Which of 12 crystals that contain palladium has a formation energy of −0.461 eV/atom, to within 0.030 eV/atom? The formation energy is calculated with PBEsol in Quantum ESPRESSO, one candidate at a time.

Each candidate has a known volume per atom from earlier calculations. They are as follows.

| candidate | structure | volume per atom (Å³) |
|---|---|---|
| Ga2Pd | antifluorite | 17.08 |
| PdSb2 | C2/c | 24.63 |
| SrPd2Ge2 | I4/mmm | 19.43 |
| MnFeNiPd | P4mm | 12.51 |
| CoNiPd2Si4 | Pm | 13.09 |
| PdRuSi2 | P2_1 | 13.11 |
| LiAl2AgPd4 | R-3m | 14.05 |
| FeCoNiPd | P2/m | 11.85 |
| CoNi2PdGe4 | Pm | 13.64 |
| Fe2CoPd5 | P4/mmm | 13.51 |
| CoNiPd2 | P-6m2 | 12.79 |
| MnFeCo3Pd3 | Amm2 | 12.57 |

Earlier results for crystals that contain palladium show that those with a larger volume per atom mostly have a lower formation energy. This guides the choice here, though the rule is drawn from crystals that contain palladium only.

1. Starting with FeCoNiPd, the result is 0.040 eV/atom.
2. Since the value is too high, Ga2Pd is chosen for its larger volume per atom of 17.08 Å³. Its result is −0.452 eV/atom.

This crystal is the one sought. The search is complete after two runs.